**LiTaO3 (R-3c): determination of the biaxial strain in the (0001) plane that yields a target volume per atom**

The target is a volume per atom of 10.85 Å³ for LiTaO3 (R-3c), with an accepted deviation of 0.03 Å³. The required biaxial strain in the (0001) plane is found from a series of r2SCAN calculations in VASP 6.6.1. No setting other than 0, +1.5, +3 and +4.5 % can be used in a run.

At 0 %, a value of 10.64 Å³ is obtained in the first run.

The next setting is +1.5 %, since the value so far is too low and stretching a crystal usually gives it more volume. The run with +1.5 % returns 10.85 Å³. The search therefore ends, the target of 10.85 Å³ having been reached within the tolerance after two runs.